The question considered here is which of 13 crystals that contain thallium has a mean nearest-neighbour distance of 2.3064 Å, within 0.0400 Å. The mean nearest-neighbour distance is calculated for one candidate at a time with LDA in CP2K 2026.2.

As a guide, the table below gives the mean atomic mass, which is known for every candidate:

```
candidate    structure  mean atomic mass (u)
YTlS2             R-3m                  89.4
ScTlO2            R-3m                  70.3
InTlB2O6           R-3                  43.7
GaTlGe2Te2         R3m                 112.4
TlCl         rock salt                 119.9
CaTl3       Cu3Au type                 163.3
GaTlSeS           P3m1                  96.3
ScTlS2        P6_3/mmc                  78.4
VTl3Se4          I-43m                 122.5
RbTlO2            R-3m                  80.5
GaTlAsP           Pmm2                  95.0
Tl3BiSe3           R3m                 151.3
TlSb2           P6/mmm                 149.3
```

Among crystals that contain thallium, a higher mean atomic mass has generally gone together with a larger mean nearest-neighbour distance in earlier results, and the search makes use of this.

The search begins with Tl3BiSe3. Its mean nearest-neighbour distance is calculated to be 2.8540 Å. The value lies above the target. The search therefore turns to GaTlGe2Te2, whose mean atomic mass of 112.4 u is lower, and obtains 2.5746 Å. The last two results, joined by a straight line, suggest a mean atomic mass of about 75.1 u. Among the candidates not yet calculated, ScTlS2 (78.4 u) is closest. It gives 2.6870 Å. The calculation for ScTlS2 does not follow the rule of thumb, as the result moves away from the target. Other factors besides the mean atomic mass are evidently involved, and further candidates are considered. A lower mean atomic mass is called for, as the last value was too high. For InTlB2O6, with a mean atomic mass of 43.7 u, the calculation gives 1.5400 Å. According to a linear estimate, a mean atomic mass of approximately 66.9 u should meet the target. The nearest of the remaining crystals is ScTlO2, whose mean atomic mass is 70.3 u, and the calculation gives 2.2870 Å. Since this result is within the tolerance, the crystal in question is the one looked for.